The goal is the pressure at which Ga2B2AsN3 (Pmm2) has a minimum direct gap of 0.92 eV, to within 0.03 eV. Each run uses LDA in Quantum ESPRESSO. The geometries come from an earlier relaxation with rVV10. Calculations can be done for 0, 1, 2, 3 and 4 GPa and for no other setting.

At 0 GPa, the result is 1.09 eV.
The result is too high, and the first run sat at the edge of the range. So only one direction is left. Running 1 GPa gives 0.91 eV.
This meets the target, 0.92 eV, within the tolerance. The search took two runs.
By interpolation, the exact target of 0.92 eV lies at about 0.94 GPa.